**Finding a target longitudinal speed of sound among crystals that contain tantalum**

Here we have 12 crystals that contain tantalum. We want one whose longitudinal speed of sound is 8.2 km/s, give or take 0.1 km/s. The runs use PET-OMat-S in UPET, one candidate at a time.

The mean nearest-neighbour distance of every candidate is known from earlier calculations. Here they are.

\begin{tabular}{lr}
\hline
candidate & mean nearest-neighbour distance (Å) \\
\hline
TaAl2Co3 (Cm) & 2.4706 \\
TaSi4C5 (Cm) & 1.9213 \\
TiTa2C2 (R-3m) & 2.1706 \\
Ta5NbN6 (Cm) & 2.0900 \\
Ta2VO6 (P-42\_1m) & 1.9522 \\
TaNb2W5 (I4/mmm) & 2.7973 \\
Ta2Mo3CN4 (P3m1) & 2.1909 \\
HfTa4NbC4 (C2/m) & 2.1977 \\
TaAl10Cu (R-3) & 2.7493 \\
ZrTaCN (P3m1) & 2.2738 \\
Ta3NbSe8 (C2/m) & 2.5672 \\
Ta5AlC6 (P-3m1) & 2.2197 \\
\hline
\end{tabular}

Earlier results hold a useful hint for crystals that contain tantalum. Those with a larger mean nearest-neighbour distance tend to have a lower longitudinal speed of sound. So the mean nearest-neighbour distance guides the search. Our first choice is Ta5AlC6. The calculated longitudinal speed of sound is 6.4 km/s. Too low. We need a smaller mean nearest-neighbour distance, so we take TaSi4C5 (1.9213 Å). It gives 8.2 km/s. The result is close enough to 8.2 km/s, and the search stops here.